The task is to identify, from 11 crystals that contain barium, a crystal whose band gap equals 0.99 eV within 0.09 eV. I proceed candidate by candidate, calculating the band gap with r2SCAN+rVV10 in VASP. I begin with the formation energy of the candidates, known from earlier calculations and given in the table below.

```
candidate,structure,formation energy (eV/atom)
BaSn3O4,Cm,-1.66
BaTiO3,P4mm,-3.53
Ba2TiPbO6,P4mm,-2.77
Ba2TiPbO6,P4/mmm,-2.76
Ba2HfTaO6,Fm-3m,-3.52
BaPbBi2,P4/mmm,-0.55
BaSrTi2O6,P4mm,-3.55
BaPbAsCl,Pmm2,-1.26
BaSrHf2O6,Cmmm,-3.80
BaPbNCl,Pmm2,-0.79
BaSnBr2O2,P4mm,-1.84
```

Earlier results for crystals that contain barium show that those with a higher formation energy mostly have a smaller band gap. I use this to guide the choice of the next candidate.

I began with BaPbNCl, for which the band gap comes out as 0.00 eV. The result is below the target. Moving to a lower formation energy, I took BaSn3O4, at -1.66 eV/atom, which gives 0.99 eV. The search is over: this is the crystal that meets the target of 0.99 eV.